### Which of the crystals of space group I4/mmm that contain nitrogen has the density of states near the Fermi level we want

We have 11 crystals of space group I4/mmm that contain nitrogen and want the one whose density of states near the Fermi level is 0.173 states/eV per atom, within 0.009 states/eV per atom. Each candidate gets its own optB86b-vdW calculation in VASP, one after another.

The earlier calculations give us the mean nearest-neighbour distance of every candidate, as the table shows:

```
candidate   mean nearest-neighbour distance (Å)
Hf3C2N                                     2.29
Hf2Ti3C2N3                                 2.12
ZrTi2N3                                    2.10
HfTi2CN2                                   2.12
ZrW2N3                                     2.15
Zr2HfN3                                    2.25
Ti2VCN2                                    2.08
Th2BiN2                                    2.61
Ti3C2N                                     2.13
Zr3C2N                                     2.32
Ti2NbCN2                                   2.13
```

So, going by earlier results for crystals of space group I4/mmm that contain nitrogen, a larger mean nearest-neighbour distance mostly means a lower density of states near the Fermi level, and that is how the candidate is chosen.

Our first pick is HfTi2CN2. It comes out at 0.381 states/eV per atom.

The result is too high, so a crystal with a larger mean nearest-neighbour distance comes next: Zr3C2N, with a mean nearest-neighbour distance of 2.32 Å. It gives 0.229 states/eV per atom.

We're above the target, so we pick Th2BiN2, whose mean nearest-neighbour distance of 2.61 Å is larger. That gives 0.175 states/eV per atom.

That settles it: this crystal is the one we were looking for.